**Looking through crystals that contain gallium for a wanted elastic constant C33**

Aim: among 11 crystals that contain gallium, find one with an elastic constant C33 of 288.76 GPa (tolerance 8.00 GPa). Each candidate is calculated in turn with PET-MAD-S 1.6, using UPET.

From previous calculations, the mean nearest-neighbour distance of each candidate is as follows.

```
candidate            mean nearest-neighbour distance (Å)
AlGa4As3N2 (R3m)                                   2.165
GaB4N5 (R3m)                                       1.571
Na2Ga3 (I4/mmm)                                    2.735
AlGa3In4N8 (P-4)                                   1.993
Ga3Pd4Si (R3)                                      2.518
Ga7AsP6 (R3m)                                      2.364
GaInBiP (P3m1)                                     2.601
Ga6InSb7 (R3m)                                     2.666
AlGa2In3AsN5 (P3m1)                                2.049
Y2ScAlGa4N8 (P3m1)                                 1.985
AlGaInP3 (I4mm)                                    2.443
```

In earlier results for crystals that contain gallium, a lower elastic constant C33 was mostly found together with a larger mean nearest-neighbour distance. This steers the choice. First candidate: AlGaInP3, elastic constant C33 129.05 GPa. Going to a smaller mean nearest-neighbour distance because the value is too low: AlGa4As3N2, mean nearest-neighbour distance 2.165 Å, result 214.39 GPa. A straight line through the last two results puts the target at a mean nearest-neighbour distance of about 1.923 Å. Nearest of those left is Y2ScAlGa4N8, at 1.985 Å, and it gives 289.07 GPa. This is the crystal sought (target 288.76 GPa). Search stopped after three runs.